This search varies the biaxial strain in the (001) plane for WMoSi3Ge (P4mm). The target is an in-plane stress of -13.475 GPa, give or take 1.000 GPa. The calculations use MACE-MPA-0 in MACE. Runs are possible only at -2, -1, +1 and +2 %.

We start at +1 %. The result is 5.312 GPa.

The value so far is too high. We know that more stretching needs more tensile stress. This points to -1 % as the next setting. It gives -6.078 GPa.

The last two runs, joined by a straight line, hit the target near -2.3 %. The closest available setting is -2 %, which gives -12.875 GPa.

This is within the tolerance of the target, -13.475 GPa. The search ends here, after three runs.